We look for the strain along [111] under uniaxial stress that brings the density of YRh3C (Pm-3m) to 9.539 g/cm³, within 0.008 g/cm³, using PBEsol calculations in GPAW. We can compute the crystal only at -1.5, 0, +1.5 and +3 %.

The search opens at 0 % with a result of 9.642 g/cm³.
The value so far is too high. Since stretching a crystal usually lowers its density, the next run moves to +1.5 %, which gives 9.590 g/cm³.
A linear estimate from the last two results points to about +3.0 %. We run the closest setting, +3 %, and get 9.535 g/cm³.
The value falls inside the tolerance around the target, which ends the search after three runs.

The following table collects each calculation from the text, in the sequence in which it ran.

```
strain (%)  density (g/cm³)
0                     9.642
1.5                   9.590
3                     9.535
```